The question addressed here is at which biaxial strain in the (0001) plane the volume per atom of RbAuC2N2 (R-3) comes to 27.0 Å³, allowing a deviation of 0.1 Å³. Calculations with PET-OMat-S, run in UPET, are used to answer it. Because runs are possible only at -1.6, -0.8, 0, +0.8 and +1.6 %, any setting outside this list lies beyond what the data set can address.

A first calculation at 0 % returns 27.5 Å³. The value so far was too high, and since stretching a crystal usually gives it more volume, the search moved to -1.6 %, which gave 27.0 Å³. With this the search was complete, since the result is within the tolerance.